### Finding the biaxial strain in its plane that gives ZnHgBr4 (single layer) a wanted electron affinity

The question is which biaxial strain in its plane gives ZnHgBr4 (single layer) an electron affinity of 4.818 eV, to within 0.008 eV, and it is answered by PBEsol calculations in ABINIT. Here the available settings are 0, +1.2, +2.4 and +3.6 %, and results exist for no others.

A first calculation at 0 % yields 4.766 eV.

We started at one end of the available settings, and the value there is too low. Only the settings on the opposite side can help, so the next run uses +1.2 % and yields 4.817 eV. This is within the tolerance, so the search ends here after two runs.